## Crystals of space group P4/mmm: a search on elastic constant C13

There are 12 crystals of space group P4/mmm to choose from. We want one whose elastic constant C13 is 64 GPa, to within 5 GPa. The elastic constant C13 is calculated for each candidate in turn, with the unnamed plane-wave code at the PBEsol level. For each candidate, the formation energy is known from earlier calculations. The table lists these values.

| candidate | formation energy (eV/atom) |
|---|---|
| TiIr2W | -0.531 |
| InMo3 | 0.256 |
| Ta3Ru2W | -0.275 |
| Zn2CuAg | -0.079 |
| Sc2ZnGa | -0.540 |
| Ti2NbRu3 | -0.574 |
| BaSrPCl | -1.649 |
| TiAlCo2 | -0.567 |
| Ba2ScNbO6 | -3.174 |
| ZrCrN2 | -1.137 |
| TaNbW2 | -0.074 |
| Ba2YNbO6 | -3.064 |

In earlier results for crystals of space group P4/mmm, candidates whose formation energy is higher mostly have an elastic constant C13 that is higher. We rely on this when choosing.

1. We start with TiIr2W. The result is 213 GPa.
2. The result is above the target. The next candidate should have a lower formation energy. We take Ba2YNbO6, whose formation energy is -3.064 eV/atom, and get 63 GPa.

This crystal meets the target of 64 GPa within the tolerance. We stop here, after two runs.